For SiGe2SnO8 (P-1), we looked for the biaxial strain in the (001) plane at which the minimum direct gap was 2.417 eV, give or take 0.020 eV. We ran r2SCAN+rVV10 in the unnamed plane-wave code at one setting after another. We did not relax the structures in this step. They had already been relaxed with PBEsol. We could only run calculations at -1, 0, +1 and +2 %, so we limited the search to these settings.

At +2 %, the first calculation gave 2.288 eV. We had started at one end of the range, and the result there was already too low. Because no setting lay further out on that side, the search could only continue in the other direction. The next run used +1 % and returned 2.414 eV. That was close enough, and the search ended here.